**Among crystals that contain tellurium, one crystal with the wanted band gap**

Here, 10 crystals that contain tellurium are candidates for a band gap of 1.443 eV, with a tolerance of 0.080 eV. Their band gaps are calculated singly with PW91, run in PySCF, until one fits. The crystal structures used here had previously been relaxed with PBEsol.

For each candidate, the mean atomic mass is available in advance, as shown here.

```
candidate      structure  mean atomic mass (u)
Na2Te       antifluorite                  57.9
HgTe         zinc blende                 164.1
Zn6TeSeS4             R3                  60.6
Cd4Te2SeS             Pm                 102.0
ScCoTe      half-Heusler                  77.2
GeSb2Te3Se          Imm2                 111.1
CdHgTeS              R3m                 118.2
PtTe                R-3m                 161.3
TeO2          P2_12_12_1                  53.2
CaTe           rock salt                  83.8
```

The choice of candidates is guided by a trend seen in earlier results for crystals that contain tellurium, in which a higher mean atomic mass is mostly accompanied by a smaller band gap. The search starts with Na2Te, which gives 1.986 eV. With the value above the target, ScCoTe is chosen for its higher mean atomic mass of 77.2 u. Its result is 0.984 eV. Linear estimation gives a mean atomic mass of about 68.4 u for the target. Among the candidates left, Zn6TeSeS4 lies nearest at 60.6 u, and its result is 1.493 eV. That matches the target of 1.443 eV, so this crystal is the one being looked for.